The goal is a band gap of 2.04 eV for ZnCdP2S6 (single layer), within 0.02 eV. The setting varied is the biaxial strain in its plane. Calculations use PBE in GPAW. Calculations are restricted to the settings -2, -1, 0, +1 and +2 %.

A first calculation is made at −1 %. It returns 2.15 eV.

This value is too high. A single run does not show which direction lowers it. A second run is therefore made at 0 %. It gives 2.04 eV.

The result is close enough to the target. The search finishes after two runs.